To find the thickness of a film with (110) faces at which AlRh (CsCl type) has a work function of 4.974 eV (within 0.006 eV), I ran a series of PBEsol calculations with VASP. Before these calculations, all structures had been relaxed with PBE. The choice is restricted to 6.4, 8.5, 10.6 and 12.7 Å, since those are the only settings at which runs can be made.

Starting at 8.5 Å, the calculation yields 4.916 eV. The result lies below the target, and a second run at 12.7 Å is needed to see which way the value moves. It comes out at 4.975 eV. That is within the tolerance of the target, so the search stops here.